Calculations with PET-OMat-S+D3(BJ) in UPET search 9 crystals of space group Cmcm for a longitudinal speed of sound of 2.594 km/s, within 0.200 km/s, one candidate at a time. The table below collects the mean nearest-neighbour distance of every candidate, taken from earlier calculations.

| candidate | mean nearest-neighbour distance (Å) |
|---|---|
| CrSbO4 | 1.92 |
| SrBiClO2 | 2.48 |
| CrAsO4 | 1.76 |
| NbCrO4 | 1.89 |
| SrBiIO2 | 2.54 |
| SrBiBrO2 | 2.50 |
| YScInN3 | 2.28 |
| BaSe3 | 2.61 |
| MgVO3 | 1.85 |

For crystals of space group Cmcm, earlier results link a larger mean nearest-neighbour distance to a lower longitudinal speed of sound in most cases, and the search relies on this link.

1. The search starts with CrSbO4, whose longitudinal speed of sound comes out at 5.061 km/s.
2. To bring the result down, the next candidate is SrBiClO2, whose mean nearest-neighbour distance of 2.48 Å is larger. It gives 3.421 km/s.
3. Too high, so we pick a crystal with a larger mean nearest-neighbour distance. The choice is BaSe3, at 2.61 Å, which gives 2.588 km/s.

This meets the target of 2.594 km/s, so this crystal is the one sought.